### A target ionisation energy among films with (110) faces

Using GPAW 26.7.0 with local orbitals with PBEsol, the workflow calculates the ionisation energy of 9 films with (110) faces one by one until it finds a value of 5.751 eV, within 0.070 eV.

Earlier calculations already provide the band gap for every candidate, and these values are collected in the following table.

| candidate | crystal structure | film | band gap (eV) |
|---|---|---|---|
| Si(110) | diamond | 9.6 Å, H-capped | 1.02 |
| Cd5Se2S3(110) | – | 10 Å, Se at the surface | 1.40 |
| BeSe(110) | zinc blende | 5.4 Å | 3.64 |
| CuInS2(110) | I-42d | 7.8 Å | 0.74 |
| InAs(110) | zinc blende | 10.8 Å | 0.71 |
| SnSiO4(110) | C222_1 | 15.3 Å | 2.53 |
| Hg2SeS(110) | – | 9 Å, S at the surface | 0.62 |
| GeSn(110) | zinc blende | 8.7 Å, H-capped | 0.77 |
| GaSb(110) | zinc blende | 17.3 Å | 0.46 |

For films with (110) faces, a larger band gap has mostly been found together with a higher ionisation energy in earlier results. The search uses this to decide which candidate to calculate next.

Beginning with Si(110), the workflow obtains an ionisation energy of 4.586 eV. The result falls short of the target, so the search moves to SnSiO4(110), whose band gap of 2.53 eV is larger. It gives 8.151 eV. A straight line through the last two results puts the target at a band gap of about 1.51 eV. Of the remaining candidates, Cd5Se2S3(110) comes closest with 1.40 eV, and it gives 5.722 eV. Since the result lies within the tolerance around the target of 5.751 eV, this crystal is the one sought, and the search is complete.